AlGaIn4Se3S3 (Cm): matching a target minimum direct gap through the biaxial strain in the (001) plane

In this example we wanted to know at which biaxial strain in the (001) plane the minimum direct gap of AlGaIn4Se3S3 (Cm) reached 1.138 eV, within 0.020 eV. We answered this with PBE+D3(BJ) calculations in GPAW 26.7.0. We restricted ourselves to -2, -1, 0, +1 and +2 %, because no calculations could be carried out at any other setting.

The first run, at +1 %, gave 1.286 eV. We were above the target and did not yet know the direction, so we tested 0 %. The result was 1.425 eV.

A linear estimate from the last two runs put the target near +2.1 %. We used +2 %, the closest setting we could take, and obtained 1.140 eV. That was close enough, and the search ended here.